Which of 16 crystals that contain zirconium has a minimum direct gap of 5.4 eV, within 0.2 eV? I worked through them one at a time with TASK calculations in GPAW 26.7.0. For the structures I used r2SCAN relaxations done in advance, with a different method from the one used here.

The mean atomic mass is already known for every candidate, as listed below.

| candidate | structure | mean atomic mass (u) |
|---|---|---|
| ZrPdSn | half-Heusler | 105.5 |
| Zr2SiGeO8 | I-4 | 34.3 |
| ZrRuTe | half-Heusler | 106.6 |
| ZrSiC2 | P3m1 | 35.8 |
| ZrSe2 | I-42d | 83.1 |
| ZrSeO | P4/nmm | 62.1 |
| ZrHfSi2O8 | Imm2 | 37.8 |
| BaZrSe3 | cubic perovskite | 93.1 |
| BaZrS3 | cubic perovskite | 64.9 |
| Zr3HfO8 | P-42m | 48.3 |
| BaZrO3 | cubic perovskite | 55.3 |
| ZrGeO4 | P4/nbm | 38.0 |
| ZrHf2O6 | I4/mmm | 60.5 |
| ZrTeO | half-Heusler | 78.3 |
| Zr3HfS8 | P-43m | 59.1 |
| Ba2ZrTiO6 | Fm-3m | 51.0 |

For crystals that contain zirconium, earlier results show that those with a higher mean atomic mass mostly have a smaller minimum direct gap, so I used that to guide the choice.

For ZrSiC2, my first candidate, the minimum direct gap is 1.4 eV. To bring the value up, Zr2SiGeO8 is chosen for its lower mean atomic mass (34.3 u). Result: 5.5 eV. This is the one, and the search ends here.